**Locating a specified refractive index among crystals of two elements**

For 12 crystals of two elements, the refractive index is calculated with PBE in VASP, candidate by candidate, until one reaches 2.19 within 0.06. For each candidate, the minimum direct gap is already known from earlier calculations:

```
candidate  structure  minimum direct gap (eV)
LiI        NiAs type                     4.26
TiO2             R32                     3.74
WN2         P6_3/mmc                     1.70
CaO        rock salt                     4.02
MgTe        wurtzite                     2.37
TiO2        fluorite                     1.78
NaBr       rock salt                     4.06
RbF        rock salt                     5.54
CaS        rock salt                     3.18
HfO2        P4_2/mnm                     3.90
MgO         P6_3/mmc                     3.28
SnF2        P4_12_12                     3.87
```

In crystals of two elements, the refractive index is mostly lower when the minimum direct gap is larger, as earlier results show. The search uses this trend to pick candidates.

For SnF2, the first candidate, the result is 1.79.

To raise the result, the search moves to a smaller minimum direct gap, choosing CaS (3.18 eV). Its result is 2.23.

This crystal meets the target of 2.19, found after two runs.